Question: which of 15 crystals that contain gallium has a volume per atom of 22.1 Å³, within 0.6 Å³? The volume per atom is calculated with PET-OMAD-S+D3(BJ) in UPET, one candidate at a time. Known beforehand: the mean atomic mass of every candidate.

```
candidate,structure,mean atomic mass (u)
Sc5GaIn2N8,Cm,40
ScGaN2,P3m1,36
GaInP2,Aem2,62
GaBiTeO6,P312,56
Ga2S3,Cc,47
Ga8SbP7,F-43m,56
ScGaIn2N4,P3m1,50
AlGa2Sb3,I-4m2,89
GaWBiO6,P312,62
AlGa3In2Sb2As4,C2,84
AlGa3AsP3,R3m,50
Y2Al3GaN6,P3m1,34
ScGaAs2,P3m1,66
ScGaP2,P3m1,44
Ga5As3P2,Imm2,64
```

Earlier data on crystals that contain gallium help here. Those with a higher mean atomic mass tend to have a larger volume per atom. So the mean atomic mass points to the next candidate.

First candidate: Ga8SbP7, giving 20.4 Å³. Too low. Next comes a crystal with a higher mean atomic mass, GaInP2 (62 u). Result: 22.0 Å³. This is the crystal that was sought.